# Matching a target density of states near the Fermi level among crystals that contain copper

The aim is to find, among 9 crystals that contain copper, one with a density of states near the Fermi level of 0.245 states/eV per atom, give or take 0.020 states/eV per atom. Candidates are calculated one by one with HSE06 in VASP. Before these calculations, the crystal structures were relaxed with PBEsol. Already known for all candidates is the mean atomic mass, listed below.

| candidate | structure | mean atomic mass (u) |
|---|---|---|
| CuGe | P2_13 | 68.09 |
| Sc2CuO4 | I4/mmm | 31.06 |
| Cu3BiSe4 | C2/m | 89.44 |
| Ta2Cu3 | P4/nmm | 110.51 |
| TiAlCu6 | Pmm2 | 57.02 |
| Ba2MnCu2Se2O2 | I4/mmm | 71.85 |
| FeCu | P4/mmm | 59.70 |
| Lu2CuO4 | I4/mmm | 68.21 |
| Cu3Mo2 | P4/nmm | 76.51 |

For crystals that contain copper, earlier data suggest the mean atomic mass and the density of states near the Fermi level mostly rise together: a higher mean atomic mass usually means a higher density of states near the Fermi level. This steers the search.

First up is Sc2CuO4, which gives 0.068 states/eV per atom. The result is below the target. Moving to a higher mean atomic mass, we try TiAlCu6 (57.02 u), which gives 0.231 states/eV per atom. This crystal meets the target, so the search is done.